Tuning the minimum direct gap of Ga2InN3 (Cm) through the biaxial strain in the (100) plane

This search seeks the biaxial strain in the (100) plane for which the minimum direct gap of Ga2InN3 (Cm) equals 0.554 eV within 0.010 eV. All runs are PBE calculations in CP2K. Only the settings -2, -1, 0, +1 and +2 % are available for calculation.

A first calculation at 0 % gives 0.666 eV.

The value lies too high. To find which way to go, the next run is at −2 %, and it gives 0.691 eV.

The direction was wrong. The run at +1 % on the other side gives 0.561 eV.

The target is met within the tolerance. The search ends with this run.

The table below summarizes the runs described above in their original sequence.

```
strain (%)  minimum direct gap (eV)
0                             0.666
−2                            0.691
1                             0.561
```